The aim of this search is to find the strain along [0001] under uniaxial stress at which the volume per atom of SrGaCu2 (R-3m) reaches 20.799 Å³, within 0.020 Å³. Each run is an r2SCAN calculation in VASP 6.6.1. Only the settings -1, -0.5, 0, +0.5 and +1 % can be computed.

Starting at 0 %, the calculation returns 20.764 Å³. The current result is too low. Since stretching a crystal usually gives it more volume, the next setting is chosen on the side that corrects this, which is +0.5 %. It gives 20.851 Å³. At this point the search stops with no match. The results for 0 % and +0.5 % enclose the target of 20.799 Å³, but both lie outside the tolerance, and no setting exists between them. The closest result belongs to 0 %, which gives 20.764 Å³. A straight line through the two results meets the target at about +0.20 %.